# Finding the pressure at which Rb2SrSnIBr5 (Pmmm) reaches a set lattice parameter c

The aim is to find the pressure at which Rb2SrSnIBr5 (Pmmm) has a lattice parameter c of 11.4811 Å, to within 0.0200 Å. The runs use PET-MAD-S 1.6+D3(BJ) in UPET. The settings available for the runs are 0, 0.5, 1 and 2 GPa, and no others.

At 0 GPa, the first result is 11.6487 Å.

The current value is too high. From physics, pressure usually shortens the lattice parameters. That points us to 0.5 GPa, and the run gives 11.5617 Å.

A straight line through the last two runs reaches the target at about 0.96 GPa. The nearest available setting is 1 GPa, which gives 11.4826 Å.

The value lies within the tolerance of the target, so no further runs are needed.